The task is to find the thickness of a film with (110) faces that gives LiI (rock salt) an ionisation energy of 6.29 eV, to within 0.01 eV. The ionisation energy is calculated with r2SCAN+D3(BJ) in GPAW. The structures used here come from an earlier relaxation with PBE. Calculations can be run only at the settings 4.3, 8.5, 12.8 and 17 Å.

A first calculation at 12.8 Å gives 6.22 eV. The first result is too low. A second run at 4.3 Å is needed to see the trend, and it gives 6.40 eV. The target lies between the results at 4.3 Å and 12.8 Å. The next run is therefore at 8.5 Å, between the two, and gives 6.29 eV. This meets the target of 6.29 eV within the tolerance. The search stops after three runs.

The runs discussed so far are summarised in the table below, in the sequence in which they were performed.

```
thickness (Å),ionisation energy (eV)
12.8,6.22
4.3,6.40
8.5,6.29
```